Our question concerns Zn2SeS (P3m1): for which pressure is its lattice parameter a equal to 3.864 Å, within a tolerance of 0.002 Å? We answer it by calculation, using VASP with PBEsol. In the present case, a calculation can be run at 0, 0.5, 1, 1.5 and 2 GPa only.

The first run, at 0 GPa, gives 3.881 Å.

Our result is too high, and we use what is known to decide the next step. As pressure usually shortens the lattice parameters, the appropriate setting is 1 GPa. With it we obtain 3.863 Å.

Since this value is close enough to the target of 3.864 Å, the search is complete. It took two runs.